# Finding the strain along [010] under uniaxial stress that gives TiSi2 (Fddd) a chosen uniaxial stress

Our question concerns TiSi2 (Fddd): which strain along [010] under uniaxial stress yields a uniaxial stress of 1.942 GPa within 0.500 GPa? We proceed by running PBE calculations in VASP. Since calculations could be done at -1.5, -0.75, +0.75 and +1.5 % only, the question must be answered among these values.

The search opens with a run at −0.75 %, which gives −2.360 GPa. At present the result is too low. We know that more stretching needs more tensile stress, and this points towards +0.75 %. That setting gives 2.220 GPa. Since this is within the tolerance of the target value, the search is complete after two runs.